At which biaxial strain in the (100) plane does the strain normal to the plane of SiO2 (I4/mmm) reach −1.547 %, to within 0.300 %? Calculations with rigid-ion Morse in LAMMPS can answer that. Here the choice is restricted: a run can be set up at -2, -1, +1 and +2 %, but nowhere else.

To begin with, a calculation at +2 % yields −3.532 %. It is well established that a crystal that is stretched in a plane usually gets thinner across it. Given that the current value is too low, −1 % is the natural next choice, and it yields 1.395 %. Drawing a straight line through the last two results points to roughly +0.8 %. The closest setting on offer, +1 %, yields −1.750 %. This lands close enough to the target of −1.547 %, and the search stops there.